Which of 14 crystals that contain antimony has a minimum direct gap of 1.03 eV, within 0.09 eV? To answer this, the minimum direct gap is calculated for one candidate at a time with G0W0@PBE in VASP 6.6.1. The calculations start from structures previously relaxed with PBEsol.

The mean atomic mass is already known for every candidate and is listed below.

```
candidate,structure,mean atomic mass (u)
B2SbAs,P3m1,55
YNiSb,half-Heusler,90
LiSbSe2,R-3m,72
KBeSb,P6_3/mmc,57
CuSbSeO,R3m,70
AlGaSbAs,R3m,73
NaSbN2,R-3m,43
Al4SbP3,P-43m,40
CsSbP2O8,P-3,37
Ba2AlSbO6,Fm-3m,52
Mg3Sb2,Pn-3m,63
LiZnSb,half-Heusler,65
K2NbSbO6,P4/mmm,39
TaSbO4,Cmmm,61
```

Among crystals that contain antimony, a higher mean atomic mass has mostly gone with a smaller minimum direct gap in earlier results. The choice of candidate follows this.

The first candidate is B2SbAs, with a calculated minimum direct gap of 1.76 eV. The value is above the target. Moving to a higher mean atomic mass, the search turns to Mg3Sb2 (63 u), which gives 1.01 eV. With this value inside the tolerance, the search is complete after two runs.